## Crystals of space group I-42m that contain tellurium screened by density

LDA calculations in Quantum ESPRESSO, done one candidate at a time, are used to find which of 8 crystals of space group I-42m that contain tellurium has a density within 0.1 g/cm³ of 6.8 g/cm³.

The mean atomic mass of each candidate is already known and is listed below.

```
candidate	mean atomic mass (u)
Au2HgSiTe4	141.63
K2AlInTe4	91.30
CdAu2SiTe4	130.60
Pt4Te3S	149.40
GaIn3Te4	115.57
Cu2HgSiTe4	108.27
CdCu2SiTe4	97.25
Al3GaTe4	82.63
```

We can use a trend from earlier results for crystals of space group I-42m that contain tellurium: those with a higher mean atomic mass mostly show a higher density. The first candidate is CdCu2SiTe4, and its density comes out as 6.1 g/cm³. The result lies below the target, so we pick GaIn3Te4, whose mean atomic mass of 115.57 u is higher. Its result is 6.8 g/cm³. The result is within the tolerance, so this is the crystal we were looking for.